We want the band gap of Sc4InB2N7 (Cm) to be 1.02 eV, give or take 0.01 eV. The setting we change is the biaxial strain in the (001) plane. Each run is a PBE calculation in VASP 6.6.1. Only a fixed set of settings can be run: -1, -0.5, 0, +0.5 and +1 %.

Our first setting is 0 %. It gives 0.88 eV. Too low. We do not yet know which way the setting should move. A second run at +0.5 % gives 0.95 eV. A straight line through the last two points meets the target at roughly +1.00 %. So we try +1 % next. The result is 1.02 eV. This is close enough to the target of 1.02 eV, and we stop after three runs.